We search 16 crystals that contain fluorine for a minimum direct gap of 7.2 eV, within 0.3 eV, and calculate the minimum direct gap for one candidate at a time with r2SCAN in VASP.

Earlier calculations give the formation energy of each candidate, as listed below.

```
candidate,structure,formation energy (eV/atom)
Ga4N3F3,Cm,-1.2686
KInF4,I-4m2,-2.7492
BiCN2F,Cmcm,-0.5854
K2WOF4,Cmcm,-2.5052
K2SnF6,Fm-3m,-2.9394
Cs2SnPbF6,P4/mmm,-2.6609
KClF4,I4/mcm,-1.5650
BaCdF4,R-3m,-3.2503
CaF2,Pnma,-4.2256
BaMgCl2F2,Cm,-3.2596
Na3ScF6,Fm-3m,-3.4200
ThNa2F6,P-62m,-3.8653
KZnCO3F,P-6m2,-1.8706
GaInH6N2F6,Cm,-1.6886
BaCdSbF,P4/nmm,-2.0351
CaF2,fluorite,-4.2612
```

Earlier results show a trend for crystals that contain fluorine. When their formation energy is higher, their minimum direct gap is mostly smaller, so I let this guide the choice.

We begin the search with K2SnF6. Its minimum direct gap comes out as 6.5 eV. With the result below the target, we turn to a lower formation energy. The candidate BaCdF4 has a formation energy of -3.2503 eV/atom and gives 5.0 eV. Instead of approaching the target, the result for BaCdF4 moves away from it. So the formation energy is only part of the picture, and we carry on. To raise the result, we look for a crystal with a lower formation energy. CaF2 (Pnma), at -4.2256 eV/atom, gives 8.7 eV. A straight line through the last two results places the target at a formation energy of about -3.8302 eV/atom. Of the remaining candidates, ThNa2F6 comes closest (-3.8653 eV/atom), and it gives 7.4 eV. This matches 7.2 eV within the tolerance, so the search ends here after four runs.